For Fe2SbTe (P-6m2), the goal is a transverse strain of −0.23 % within 0.05 %, and PBEsol calculations in VASP are used to find the strain along [0001] under uniaxial stress that achieves it. Runs were possible at -1.6, -0.8, +0.8 and +1.6 % and at no other settings, which limits the question to these points.

At −0.8 %, the initial run gives 0.25 %. The value so far was too high. Because a crystal that is stretched in one direction usually shrinks across it, the next run used +0.8 %, which gave −0.26 %. That is close enough to the target of −0.23 %, and the search is complete after two runs.